This search looks for the biaxial strain in the (010) plane that gives Ti4CN3 (C2/m) a density of 5.377 g/cm³, within 0.010 g/cm³. Each run is a calculation with GFN1-xTB in tblite. Runs were possible at a fixed set of values, namely -2, -1, 0, +1 and +2 %.

The first run, at 0 %, gives 5.445 g/cm³. The result is too high. Basic physics says that stretching a crystal usually lowers its density. This makes +2 % the sensible next setting. It returns 5.317 g/cm³. Following a straight line through the last two points leads to about +1.1 %. The nearest setting on offer is +1 %, and it yields 5.382 g/cm³. That counts as a match for 5.377 g/cm³. The search stops after three runs.